This section looks for the pressure that brings the maximum zone-centre phonon frequency without LO shift of Li2LaIn (Heusler) to 324.20 cm⁻¹ within 0.70 cm⁻¹. Each run is a PET-OMat-S calculation in UPET. The available settings are 0, 0.5, 1 and 2 GPa. Nothing in between can be computed.

The first run, at 0 GPa, gives 310.12 cm⁻¹. The first run used the setting at one end of the range, and its result was too low. That leaves only the settings on one side, so the next run uses 1 GPa, which gives 317.38 cm⁻¹.

Drawing a straight line through the last two results, the target lies near 1.94 GPa. The nearest available setting, 2 GPa, gives 324.05 cm⁻¹. That falls within the tolerance, so the search is finished.